At what pressure does the lattice parameter c of GaB2PN2 (P3m1) reach 7.31 Å, within 0.01 Å? Calculations with LDA in VASP 6.6.1 are used to answer this. Runs can be performed only at 0, 5, 10 and 15 GPa.

The search begins at 15 GPa, which gives 7.27 Å. It is known that pressure usually shortens the lattice parameters. With the current value too low, the appropriate next setting is therefore 5 GPa, giving 7.35 Å. A straight line through the last two runs reaches the target at about 10.0 GPa. The nearest available setting, 10 GPa, gives 7.31 Å. That result lies within the tolerance, and the search is complete.